For NiAg (R-3m), we want the biaxial strain in the (11-20) plane that gives a volume per atom of 14.9 Å³ within 0.1 Å³. Calculations with PBE in VASP 6.6.1 settle this. Keep in mind that runs can be done only at 0, +1, +2 and +3 %.

The search begins with a run at 0 %, which gives 14.3 Å³. So far the result is too low, and stretching a crystal usually gives it more volume. That points to +1 % as the next setting. It gives 14.5 Å³.

A linear estimate from the last two runs puts the target near +3.0 %. We run at +3 %, the closest setting available, and get 14.9 Å³. That is within the tolerance, which ends the search after three runs.

Here is the full list of runs, kept in the order in which they were made.

```json
[
  {"strain (%)": 0, "volume per atom (Å³)": 14.3},
  {"strain (%)": 1, "volume per atom (Å³)": 14.5},
  {"strain (%)": 3, "volume per atom (Å³)": 14.9}
]
```